### Search among crystals of space group P-4m2 that contain carbon for a target Young's modulus

Which of 11 crystals of space group P-4m2 that contain carbon has a Young's modulus of 96.82 GPa, within 5.00 GPa? We calculate the Young's modulus for one candidate at a time, with MACE-MPA-0 in MACE 0.3.16. The volume per atom of each candidate is known from earlier calculations:

| candidate | volume per atom (Å³) |
|---|---|
| TaSnC2 | 15.65 |
| WGeC2 | 12.42 |
| Nb3Ga2Fe3C2 | 13.33 |
| TiSi3C4 | 11.22 |
| WSiC2 | 11.59 |
| VWC2 | 11.76 |
| Mg2Co3Ni3C2 | 10.86 |
| Mn3In2Ru3C2 | 13.35 |
| Cr3Ga2Fe3C2 | 11.20 |
| GeC3 | 8.74 |
| Mg2Fe3Co3C2 | 11.05 |

In earlier results for crystals of space group P-4m2 that contain carbon, the Young's modulus is mostly lower where the volume per atom is larger. This is used to pick candidates. Mg2Fe3Co3C2 comes first and gives 212.05 GPa. Above target. The next candidate, Mn3In2Ru3C2, has a larger volume per atom of 13.35 Å³ and gives 200.66 GPa. Too high. We move to a larger volume per atom and take TaSnC2 (15.65 Å³), which gives 96.61 GPa. This crystal fits the target within tolerance, so the search stops here.